Adjusting the volume per atom of C (diamond) by strain along [111] under uniaxial stress

Calculations with PBE in SIESTA are carried out at several settings of strain along [111] under uniaxial stress in order to determine where the volume per atom of C (diamond) reaches 5.940 Å³, within 0.010 Å³. The set of admissible settings is restricted to -2.4, -1.2, 0, +1.2 and +2.4 %.

At 0 %, the starting point, the calculation returns 5.804 Å³.

At this stage the result is too low. It is known that stretching a crystal usually gives it more volume. The search therefore moves to +2.4 %, where the calculated value is 5.933 Å³.

The deviation from 5.940 Å³ is within the tolerance. The search is therefore complete after two runs.